### Target mean nearest-neighbour distance of Li6BiP (P-6m2): scan over biaxial strain in the (0001) plane

Calculations with PBE in GPAW 26.7.0 were run for Li6BiP (P-6m2) to find the biaxial strain in the (0001) plane giving a mean nearest-neighbour distance of 2.5499 Å, within 0.0010 Å. Runs could be carried out only at -1.5, -0.75, 0, +0.75 and +1.5 %.

The search began with a run at 0 % and a result of 2.5653 Å. So far the value had been too high. It is established that stretching a crystal usually moves its atoms apart, so -1.5 % was chosen for the next run, and it gave 2.5505 Å. This met the requirement, and no further runs were made.